Which biaxial strain in the (0001) plane brings the volume per atom of GaBP2 (P3m1) to 16.66 Å³? We accept anything within 0.04 Å³. To find out, we run PBE in CP2K. Nothing between the listed points is computed. The available settings are 0, +1, +2 and +3 %.

First try: 0 %. That gives 16.12 Å³.
The value came out too low. What we know is that stretching a crystal usually gives it more volume. So +1 % is the sensible next step. It gives 16.41 Å³.
Use the last two points for a linear estimate. That gives about +1.9 %. The available setting nearest to it is +2 %, with 16.69 Å³.
This meets the target 16.66 Å³ within the tolerance. No more runs are needed.

Below is the full list of runs. Each row is one run, in the order it was made.

```
strain (%)	volume per atom (Å³)
0	16.12
1	16.41
2	16.69
```